This search seeks the pressure for which VCrSe4 (Imma) has a volume per atom of 20.509 Å³, with a tolerance of 0.060 Å³. Each run is a PBE calculation performed in the unnamed code. Within this study, a crystal can be evaluated at 0, 0.5, 1 and 2 GPa only.

The initial setting is 0 GPa. This gives 21.032 Å³. The result up to this point is too high. Given that pressure lowers the volume per atom, the setting 1 GPa is examined next. It gives 20.533 Å³. This value satisfies the tolerance, and the search therefore ends.